Calculations with r2SCAN, run in VASP 6.6.1, are used to find the strain along [111] under uniaxial stress that gives Cu (fcc) a density of 9.200 g/cm³ within 0.007 g/cm³. Runs may be made at 0, +1, +2 and +3 %. No other settings are possible.

The first run, at +3 %, gives 9.061 g/cm³.

As stretching a crystal usually lowers its density, and the present result is too low, the setting +2 % lies on the appropriate side. Its run gives 9.112 g/cm³.

From a straight line through the last two points, about +0.3 % is expected to meet the target. The nearest setting is 0 %, and it gives 9.200 g/cm³.

The result lies within the tolerance of the target value, so the search is complete after three runs.